At which share of S replaced by Se does the band gap of MoS2 (single layer) come to 1.52 eV, within 0.01 eV? Calculations with PBE, carried out in GPAW, are used to answer this. Runs are possible at 0, 16.7, 50, 83.3 and 100 %, and at no intermediate or other setting.

Starting at 83.3 %, the calculation gives 1.48 eV. The value is too low, and with only one run the direction is undetermined. The second run, at 50 %, gives 1.52 eV. This is within the tolerance, and the search ends here.